The aim is the pressure that brings the change in volume per atom of V3Si (Pm-3n) to -2.9 %, within 0.2 %. Calculations with PBE in VASP 6.6.1 answer this. Computations were restricted to 3, 6, 9 and 12 GPa.

We start at 3 GPa, which gives -1.5 %.

The first run used an extreme setting and gave a value above the target, so only settings on one side remain. The next is 9 GPa, which gives -4.2 %.

From a straight line through the last two results, the target lies at about 6.1 GPa. We run at 6 GPa, the nearest setting available, and obtain -2.9 %.

The target of -2.9 % is thus met within tolerance, after three runs.